PET-OMAD-S calculations in UPET locate the share of O replaced by S that gives WO3 (ReO3 type) a Debye temperature of 330 K, within 5 K. We can run calculations only at 0, 33.3, 66.7, 83.3 and 100 %.

A first calculation at 33.3 % returns 510 K.

That is too high, and one run does not show which way to go, so the second run uses 0 %. It gives 585 K.

The change goes the wrong way. The next run, at 66.7 % on the other side, gives 416 K.

That moves toward the target but falls short, so we continue to 83.3 % and get 342 K.

The direction is right and the step too small. A run further on, at 100 %, yields 329 K.

This lies within the tolerance around the target of 330 K, so the search stops after five runs.

Interpolating the results gives about 98.7 % for exactly 330 K.